Finding the biaxial strain in the (001) plane that gives SnO2 (rutile) the wanted elastic constant C12

The question is simple to state: what biaxial strain in the (001) plane gives SnO2 (rutile) an elastic constant C12 of 176.24 GPa, to within 2.00 GPa? Calculations with PBEsol in Quantum ESPRESSO 7.5 provide the answer. The settings at which I am able to carry out runs are -2.4, -1.6, -0.8 and 0 %.

I begin at 0 %, which gives 162.12 GPa.

At the extreme setting I started from, the result was too low. With just one direction left open, -1.6 % is next, and it gives 192.37 GPa.

The linear estimate from the last two runs puts the target at about -0.75 %. The nearest setting I can use is -0.8 %, and there I get 176.76 GPa.

This result lies within the tolerance of the target value, so no further run is needed.